The question: which of 10 crystals of space group I-4m2 has a transverse speed of sound of 3.09 km/s, within 0.05 km/s? We calculate the transverse speed of sound with PBEsol in VASP, one candidate at a time. For each candidate we already know the mean atomic mass, shown in the table below.

```
candidate	mean atomic mass (u)
Al2GaAs2N	47.9
GaB2PN2	25.1
Al2GaSbAs2	65.9
AlGa2In2As5	77.1
AlGa4P5	46.1
Hf2SiSnO8	52.6
MgZn2Te2Se	81.5
Al5As3P2	42.2
Ga2CuPS2	49.7
SrTiNiAs2	68.8
```

Earlier results for crystals of space group I-4m2 show that those with a higher mean atomic mass mostly have a lower transverse speed of sound. We use this to guide the choice.

We begin with GaB2PN2, which gives 6.14 km/s. Since the result is above the target, we pick SrTiNiAs2, with a higher mean atomic mass of 68.8 u. Result: 2.34 km/s. The last two results, joined by a straight line, suggest a mean atomic mass of about 60.2 u. Nearest among the rest is Al2GaSbAs2 with 65.9 u, and it comes out at 2.84 km/s. Too low, so we move to a lower mean atomic mass and try Hf2SiSnO8 (52.6 u), which gives 3.05 km/s. Close enough to 3.09 km/s. This crystal is the one we were after.